Among 11 crystals of three elements, I searched for one whose minimum optical phonon frequency is 121 cm⁻¹ to within 3 cm⁻¹. Each candidate was calculated separately with PBE in VASP 6.6.1. For each candidate, the bulk modulus from earlier calculations is as follows.

| candidate | bulk modulus (GPa) |
|---|---|
| Mg2PCl (R3m) | 26.9 |
| Al3As2P (I-4m2) | 72.3 |
| ZrMoSi2 (R-3m) | 140.6 |
| LiCrRu2 (Heusler) | 210.6 |
| TaAlRu2 (P4/mmm) | 229.4 |
| Na2InTl (F-43m) | 19.9 |
| CsHgSb (P6_3/mmc) | 19.3 |
| FePCl (Pmn2_1) | 83.4 |
| AlInPd (half-Heusler) | 92.5 |
| KMnS2 (C2/c) | 22.9 |
| ZrSnTe (P4/nmm) | 83.2 |

Among crystals of three elements, earlier results indicate that a higher bulk modulus usually comes with a higher minimum optical phonon frequency. This tells me which candidate to try. I started with AlInPd and obtained 164 cm⁻¹. The result is above the target. Next came CsHgSb, with a lower bulk modulus of 19.3 GPa, which gave 24 cm⁻¹. By a linear estimate from the last two results, the target corresponds to a bulk modulus near 70.0 GPa. The closest candidate left is Al3As2P, at 72.3 GPa. It gave 92 cm⁻¹. A straight line through the last two results puts the target at a bulk modulus of about 94.9 GPa. Of the remaining candidates, FePCl comes nearest (83.4 GPa), and it gave 123 cm⁻¹. With this result inside the tolerance, I have found the crystal, after four runs.